Which of 13 crystals that contain indium has a minimum direct gap of 1.86 eV, to within 0.07 eV? We calculate the minimum direct gap for one candidate at a time, using rSCAN in VASP. The table below lists, for each candidate, the volume per atom obtained in earlier calculations.

| candidate | structure | volume per atom (Å³) |
|---|---|---|
| ScIn3N4 | P-43m | 15.30 |
| Mg2In2CdSiO8 | Cm | 11.90 |
| In2AsP | R3m | 27.05 |
| GaIn3N4 | P-43m | 14.46 |
| InAlSb2 | P3m1 | 32.27 |
| In2TeS | Fmmm | 30.21 |
| GaInP2 | P-4m2 | 22.84 |
| AlGaIn3As3P2 | Cm | 24.93 |
| Ga3In2Sb3N8 | Pm | 14.98 |
| ScAlInN3 | P3m1 | 10.75 |
| GaInN2 | P-4m2 | 13.35 |
| AlGaInSb3 | P3m1 | 31.17 |
| AlInCu2O4 | P-3m1 | 11.74 |

Earlier results for crystals that contain indium show that volume per atom and minimum direct gap mostly move in opposite directions, so that a larger volume per atom tends to go with a smaller value of minimum direct gap. We use this to guide the choice among the candidates. We start with Ga3In2Sb3N8, for which the calculation gives 1.08 eV. Since the result is too low, we choose ScAlInN3, whose volume per atom of 10.75 Å³ is smaller. The calculation gives 2.66 eV. Joining the last two results by a straight line, we expect the target near a volume per atom of 12.89 Å³. The closest remaining candidate is GaInN2, at 13.35 Å³, which yields 0.68 eV. The straight line through the two latest results meets the target at a volume per atom of about 11.80 Å³. Among the remaining crystals AlInCu2O4, with 11.74 Å³, is closest, and its result is 1.83 eV. With this result the search ends, since the crystal matches the target of 1.86 eV.